Which of 10 crystals of space group R3m has an elastic constant C33 of 293.4 GPa, within 3.0 GPa? The elastic constant C33 is calculated with EAM in LAMMPS, one candidate at a time. Earlier calculations already provide the mean nearest-neighbour distance for each candidate. These values are:

```
candidate  mean nearest-neighbour distance (Å)
Co2Ni2Pt                                2.5013
Co2Cu2Ag                                2.5522
Fe2CoNi2                                2.5075
NiCu2Pt                                 2.5407
CoCuAg2                                 2.6210
Fe2Co2Ni                                2.5114
Cu2AgPt                                 2.6015
Fe4CoNi3                                2.5118
Co2CuAg                                 2.5384
Co3Cu2Pt3                               2.5684
```

Within crystals of space group R3m, earlier results link a larger mean nearest-neighbour distance to a lower elastic constant C33 in most cases. Candidates are chosen with this in mind. The first candidate is Cu2AgPt, with an elastic constant C33 of 202.1 GPa. Too low. Next is Co2Ni2Pt, whose mean nearest-neighbour distance is smaller at 2.5013 Å. Result: 297.9 GPa. Joining the last two results by a straight line gives a mean nearest-neighbour distance of roughly 2.5060 Å. Among those left, Fe2CoNi2 is nearest at 2.5075 Å. It yields 294.9 GPa. This value matches the target of 293.4 GPa within the tolerance, so the search ends with this crystal.